Out of 10 crystals that contain oxygen, the search looks for one with an elastic constant C11 of 163.21 GPa ± 8.00 GPa. Each candidate is calculated in turn with MACE-MPA-0+D3(BJ) in MACE.

Values of formation energy from earlier calculations are available for all candidates and are shown here.

| candidate | formation energy (eV/atom) |
|---|---|
| Sr2ScNbO6 (Fm-3m) | -3.31 |
| Ba2LaSbO6 (Fm-3m) | -2.87 |
| Zn4SiSnO8 (F-43m) | -1.85 |
| ZnSnO2 (P4mm) | -1.26 |
| ScInO3 (P3m1) | -2.57 |
| Sr2SnPbO6 (Fm-3m) | -2.16 |
| Cs2Zn3N2O (P6/mmm) | -0.02 |
| Zn2GaIn3O8 (R-3m) | -1.77 |
| GaBi3O6 (R3) | -1.53 |
| BaTaSbO6 (F-43m) | -2.54 |

Earlier results for crystals that contain oxygen show that those with a higher formation energy mostly have a lower elastic constant C11. This guides the choice of the next candidate.

The first calculation, for ScInO3, yields 224.98 GPa.

The value is above the target. Next comes a crystal with a higher formation energy: Zn2GaIn3O8, at -1.77 eV/atom. Its result is 231.74 GPa.

For Zn2GaIn3O8, the value departed from the target against expectation, which indicates that the formation energy is not the only relevant factor. As the result exceeds the target, the next candidate should have a higher formation energy. GaBi3O6, with -1.53 eV/atom, yields 159.58 GPa.

The result is close enough to 163.21 GPa, so this is the crystal that was looked for. The search took three runs.